Which strain along [100] under uniaxial stress gives SiO2 (rutile) a uniaxial stress of 2.50 GPa, within 0.50 GPa? Runs with BKS in LAMMPS settle it. Calculations can be done at -1, -0.5, +0.5 and +1 % and at no other setting.

The search starts at -1 %, with a result of -5.19 GPa. The current value is too low. It is known that more stretching needs more tensile stress. This points to +0.5 %, and the run there gives 2.58 GPa. This meets the target of 2.50 GPa within the tolerance, and the search ends after two runs.